The task is to find the pressure at which Ni2AsP (C2/m) has a change in volume per atom of −4.28 %, within 0.20 %, using PBEsol in GPAW 26.7.0. Calculations are available only at the following settings: 2, 4, 6 and 8 GPa.

The run at 4 GPa comes first and gives −2.25 %. Since the value is too high and its trend unknown, a second run is made at 2 GPa. It yields −1.16 %.

Drawing a straight line through the last two results puts the target near 7.7 GPa. At 8 GPa, the nearest setting, the value is −4.23 %. The value falls inside the tolerance around the target, −4.28 %, and the search ends.